Calculations with PBE in VASP 6.6.1, one candidate at a time, are used to find which of 10 crystals of space group P2/m has a formation energy of -1.164 eV/atom, within 0.060 eV/atom.

The table below lists the volume per atom for each candidate, taken from earlier calculations.

```
candidate	volume per atom (Å³)
ReWMoO9	15.21
Zr5TiV2C4N4	11.28
RuOsAs4	17.31
Sn6Se5S	27.36
Li7Er2V3	19.80
HfTi2NbN4	10.44
Li5PCl2	18.45
Zr4Si3Ge	18.62
GaInCu2O4	12.83
HfVMo2	16.46
```

We can be guided by a trend seen before in crystals of space group P2/m: those with a larger volume per atom mostly have a higher formation energy.

1. For the first candidate, Sn6Se5S, we obtain a formation energy of -0.426 eV/atom.
2. Since the value is too high, we look for a smaller volume per atom. Li7Er2V3, at 19.80 Å³, gives 0.401 eV/atom.
3. Contrary to the rule of thumb, Li7Er2V3 takes us further from the target. Other factors besides the volume per atom must play a role, and we carry on. Since the value is too high, we look for a smaller volume per atom. Zr5TiV2C4N4, at 11.28 Å³, gives -1.188 eV/atom.

We have found the crystal we were looking for, which ends the search.